Picking out one of the crystals that contain indium by its formation energy

Here 10 crystals that contain indium are screened for a formation energy of -0.1414 eV/atom, with a tolerance of 0.0100 eV/atom, by calculating one candidate after the other with LDA in SIESTA. Below are the candidates together with their mean atomic mass, which is known already.

| candidate | structure | mean atomic mass (u) |
|---|---|---|
| Ga4In2As5P | Cm | 76.2 |
| Zr2InN | P6_3/mmc | 77.8 |
| GaIn2As2N | Imm2 | 77.2 |
| AlIn5PN5 | P3m1 | 58.5 |
| In5Sb2As2P | R3m | 99.8 |
| In3AsP2 | I-4m2 | 80.2 |
| Al2In3As3P2 | R3m | 68.5 |
| GaInSb2 | P3m1 | 107.0 |
| Ga4In4As3P5 | Cm | 69.9 |
| In2SiS | R3m | 72.4 |

For crystals that contain indium, earlier results show that the formation energy is mostly higher where the mean atomic mass is higher, so the search follows that trend.

The search begins with Zr2InN, for which the formation energy is -1.4686 eV/atom. The result is too low, so a crystal whose mean atomic mass is higher comes next. That is GaInSb2 (107.0 u), which gives -0.0811 eV/atom. As the result lies above the target, the search continues with In5Sb2As2P, where the mean atomic mass is lower at 99.8 u, and obtains -0.1380 eV/atom. This is the one we were after, which ends the search after three runs.